# Searching crystals that contain cadmium for a given effective electron mass

Question: which of 11 crystals that contain cadmium has an effective electron mass of 0.09 mₑ, within 0.01 mₑ? Effective electron mass was calculated one candidate at a time with r2SCAN in VASP.

Known band gaps from earlier calculations, per candidate:

```
candidate                   band gap (eV)
AlCd2AgTe4 (I-42m)                    1.4
ScCdS2Cl (P2/m)                       1.6
Mg3CdSeS3 (R3m)                       2.9
Cd4SiSnO8 (F-43m)                     1.1
CdCN2 (R-3m)                          2.8
Cd5SeS4 (R3m)                         1.2
RbCdBr3 (cubic perovskite)            1.5
Mg2CdSe2S (Cmc2_1)                    2.7
Cd7Te5SeS (Cm)                        0.9
Cd2Si2SbAs3 (C2)                      0.7
Be2Cd3Te5 (R3m)                       1.5
```

Among crystals that contain cadmium, a larger band gap has mostly gone with a larger effective electron mass in earlier results, so the search uses that.

Starting with CdCN2, the effective electron mass comes out as 0.67 mₑ. That is above target. Next is Cd2Si2SbAs3, with a smaller band gap of 0.7 eV. Result: 0.07 mₑ. A straight line through the last two results puts the target at a band gap of about 0.8 eV. The closest remaining candidate is Cd7Te5SeS (0.9 eV), which gives 0.09 mₑ. This crystal meets the target within the tolerance. Total: three runs.